Finding a crystal with the right band gap among crystals of space group P4/nmm

The question here is which of 13 crystals of space group P4/nmm has a band gap of 2.693 eV, within 0.100 eV. We calculate the band gap one candidate at a time with HSE06 in VASP. We took the structures as relaxed with PBEsol and did not relax them again.

Here is the mean atomic mass of each candidate, known before the search starts.

```
candidate  mean atomic mass (u)
BaCuSF                       63
HfSiS                        80
KMgP                         31
ZrSiSe                       66
RbNaO                        41
KZnSb                        75
SnClF                        58
HgPbSe                      162
KMgAs                        46
KMgSb                        62
KMgBi                        91
Pb2SeS                      131
BaClF                        64
```

Among crystals of space group P4/nmm, earlier results show that a higher mean atomic mass mostly comes with a smaller band gap. This guides which candidate we try next.

The first candidate is ZrSiSe, which gives 0.000 eV.

As the result falls short of the target, KMgP, with a lower mean atomic mass of 31 u, is calculated next and gives 2.638 eV.

That matches the target of 2.693 eV, and we can stop after two runs.